**Setting the strain along the line at right angles to a shortest lattice vector under uniaxial stress so that Ga3TeS2 (single layer) has the required mean nearest-neighbour distance**

Task: determine the strain along the line at right angles to a shortest lattice vector under uniaxial stress for which the mean nearest-neighbour distance of Ga3TeS2 (single layer) equals 2.426 Å to within 0.001 Å, using PBE calculations in GPAW 26.7.0. Calculations can only be run at the following settings: 0, +0.75, +1.5 and +3 %.

The first run, at +1.5 %, gives 2.435 Å.

The current result is too high. Given that stretching a crystal usually moves its atoms apart, 0 % is the sensible next choice, and it yields 2.426 Å. The result agrees with the target of 2.426 Å within the tolerance, so no further runs are needed.